# Identification of a crystal of prescribed ionisation energy among films with (110) faces

To find which of 9 films with (110) faces has an ionisation energy of 7.9 eV within 0.1 eV, calculations with PBE0@PBE in GPAW were carried out candidate by candidate. Prior to these calculations, the structures were relaxed with LDA. Values of the band gap, obtained in earlier calculations, are available for all candidates and are listed below.

\begin{tabular}{lrrr}
\hline
candidate & crystal structure & film & band gap (eV) \\
\hline
Ta2O5(110) & Cmmm & 11.0 Å & 4.980 \\
In5Sb3P2(110) & – & 11 Å, P at the surface & 1.444 \\
In5Bi2Sb3(110) & – & 11 Å, Bi at the surface & 1.657 \\
ZnGeAs2(110) & I-42d & 7.9 Å & 1.591 \\
InP(110) & zinc blende & 12.4 Å & 2.454 \\
In2SbAs(110) & – & 9 Å, As at the surface & 1.790 \\
CsCl(110) & – & 8 Å, Cs at the surface & 6.320 \\
In5Sb3As2(110) & – & 11 Å, As at the surface & 1.590 \\
Si4SO7(110) & – & 12 Å, S at the surface & 5.202 \\
\hline
\end{tabular}

The selection was guided by earlier results for films with (110) faces, in which a larger band gap is mostly accompanied by a higher ionisation energy. For In5Sb3As2(110), the first candidate, the calculation gave 5.3 eV. A crystal with a larger band gap was needed after this low value, and Si4SO7(110), at 5.202 eV, was calculated, giving 8.3 eV. A straight line through the last two results indicates a band gap near 4.720 eV. Among those left, Ta2O5(110) (4.980 eV) is nearest and gave 8.1 eV. A crystal with a smaller band gap was needed after this high value, and InP(110), at 2.454 eV, was calculated, giving 5.9 eV. A band gap between 2.454 eV and 4.980 eV was indicated for the wanted crystal by the results obtained so far and by the rule that guided the search. No remaining candidate has a band gap within that range, and the search was concluded with no crystal found after four runs. The closest value among the crystals examined was 8.1 eV, for Ta2O5(110).